Which biaxial strain in its plane brings the effective hole mass of MoO3 (single layer) to 1.222 mₑ, give or take 0.005 mₑ? Runs with PBEsol in VASP settle it. The available runs cover 0, +0.75, +1.5 and +3 % and nothing in between.

We start at 0 % and obtain 1.183 mₑ. The search began at one boundary of the settings, where the value proved too low. Moving to the only side left, it tries +0.75 % and finds 1.210 mₑ. The last step was in the right direction but too small. Pushing on to +1.5 % gives 1.225 mₑ. This result falls inside the tolerance, and the search stops here.